At what biaxial strain in the (001) plane does the volume per atom of SiC (zinc blende) come to 10.79 Å³, within 0.02 Å³? Calculations with PBE in VASP answer this. Values exist only at 0, +1, +2 and +3 %, with no intermediate settings.

The search starts at +3 %, with 10.91 Å³. It is known that stretching a crystal usually gives it more volume. As the value obtained so far is too high, +2 % is chosen next and yields 10.78 Å³. The target of 10.79 Å³ is thus met within the tolerance.